Finding the biaxial strain in the (10-10) plane that gives SiC (P6_3mc) a chosen strain normal to the plane

At which biaxial strain in the (10-10) plane does the strain normal to the plane of SiC (P6_3mc) reach 0.320 %, within 0.030 %? This section answers the question with r2SCAN calculations in VASP. Calculations are available at -1, -0.5, +0.5 and +1 % and at no other settings.

As a starting point, we take +0.5 %. The result is -0.145 %.
We know that a crystal that is stretched in a plane usually gets thinner across it. With the current value too low, this points to -1 % as the next setting, which gives 0.309 %.
That is close enough to 0.320 %, and no further runs are needed.